Biaxial strain in the (100) plane as a means of setting the density of Ga2AsP (P-4m2)

For Ga2AsP (P-4m2), we seek the biaxial strain in the (100) plane that yields a density of 4.459 g/cm³ to within 0.007 g/cm³, by means of PBE calculations in GPAW. No settings other than -0.5, 0, +0.5 and +1 % were included in the calculations.

At 0 %, the first run returns 4.509 g/cm³. The present value is too high. Because stretching a crystal usually lowers its density, the appropriate next setting is +1 %, and this yields 4.443 g/cm³. With the target bracketed by 0 % and +1 %, the next calculation is performed at +0.5 %, giving 4.476 g/cm³. The target of 4.459 g/cm³ lies between the results for the adjacent settings +0.5 % and +1 %, yet neither falls within the tolerance. The closer of the two is +1 %, at 4.443 g/cm³, and linear interpolation places the target at approximately +0.76 %.